**Search among crystals of space group P4mm that contain lead for a crystal with a prescribed elastic constant C11**

The search concerned 10 crystals of space group P4mm that contain lead. An elastic constant C11 of 79.2 GPa, with a tolerance of 6.0 GPa, was to be found, and the candidates were calculated one at a time at the MACE-MPA-0 level with MACE 0.3.16. From earlier calculations, the following values of formation energy are available for the candidates.

| candidate | formation energy (eV/atom) |
|---|---|
| HfTi2Pb3O9 | −2.5433 |
| CaZrTiPbO6 | −2.9025 |
| Ti2SnPb3O9 | −2.1630 |
| TiNbPb2O6 | −2.2689 |
| HfNbPb2O6 | −2.3925 |
| HfTiPb2O6 | −2.5961 |
| ZrNbPb2O6 | −2.3384 |
| Mn2AlGaPb2 | 0.0998 |
| Mg2Pb3As3 | 0.0064 |
| Ti2SnPbO6 | −2.4788 |

Among crystals of space group P4mm that contain lead, a higher formation energy has mostly been found together with a lower elastic constant C11 in earlier results. The choice of the next candidate is guided by this. HfNbPb2O6 was calculated first, yielding an elastic constant C11 of 182.6 GPa. A result above the target was obtained, so Mn2AlGaPb2 was selected, having a higher formation energy of 0.0998 eV/atom. The calculation gave 76.3 GPa. This crystal is therefore the one that was sought, and the search is ended.